We looked for a crystal among 14 crystals that contain phosphorus whose transverse speed of sound is 3.3 km/s, within 0.1 km/s, calculating one candidate at a time using SevenNet-0 in SevenNet.

For each candidate the mean atomic mass is already known. It is listed here.

```
candidate,structure,mean atomic mass (u)
Al3InSb2P2,R3m,63
B2PN,I-42d,17
TaNbWP3,Amm2,92
Y3InP4,Pm-3m,63
Al12Sb2AsP9,Cm,38
In6Sb2AsP3,Pm,92
In5AsP4,Imm2,77
Ga6Sb2AsP3,Pm,69
Al6Sb2AsP3,Pm,48
AlGa5Sb5P,Cm,85
Al2In4Sb5P,P3m1,96
Ta2Co12P7,P-6,61
Al5SbAs2P2,R3m,47
B6Sb2AsP3,Pm,40
```

Among crystals that contain phosphorus, a higher mean atomic mass has mostly gone with a lower transverse speed of sound in earlier results, and the search uses this.

1. First in line is TaNbWP3. Its transverse speed of sound is 2.6 km/s.
2. Below the target, so the search turns to a lower mean atomic mass. For Ga6Sb2AsP3, with a mean atomic mass of 69 u, the result is 2.2 km/s.
3. Here Ga6Sb2AsP3 moved the result away from the target, against expectation from the rule of thumb. The mean atomic mass alone does not settle it, and we go on. Since the value is too low, the next candidate should have a lower mean atomic mass. That is Al12Sb2AsP9, at 38 u, and it yields 3.3 km/s.

This crystal meets the target of 3.3 km/s and is the one we wanted. The search took three runs.